Finding the biaxial strain in the (001) plane that gives K4Ag2BiAs (Amm2) a chosen minimum direct gap

Which biaxial strain in the (001) plane gives K4Ag2BiAs (Amm2) a minimum direct gap of 1.105 eV? The tolerance is 0.008 eV. Runs with PBEsol in Quantum ESPRESSO settle this. Each run must use one of the settings -1.5, 0, +1.5 and +3 %.

At +3 % the result is 1.035 eV. The opening run used the extreme setting at one end. Its value lay below the target. The remaining candidates all lie on one side of it. Of these, +1.5 % comes next. It yields 1.100 eV. The tolerance is met. The search is complete after two runs.